# Finding the share of N replaced by C that gives TiNb3N4 (Imm2) a set density of states near the Fermi level

SIESTA calculations with revPBE guide the search. The target is a density of states near the Fermi level of 0.38 states/eV per atom for TiNb3N4 (Imm2), within 0.01 states/eV per atom. We vary the share of N replaced by C. Before these calculations we relax all structures with r2SCAN. We can run the calculation only at 0, 5, 12.5 and 25 %.

At 25 % the calculation gives 0.52 states/eV per atom.

The first run used a setting at one end of the range and gave a value that is too high. Only settings on one side remain. The next run therefore uses 12.5 %, which gives 0.46 states/eV per atom.

The change helps, but too little. The next run goes further, to 5 %, and yields 0.42 states/eV per atom.

The value moves toward the target but stops short. We push on to 0 %. This gives 0.38 states/eV per atom.

This meets the target of 0.38 states/eV per atom. The search ends.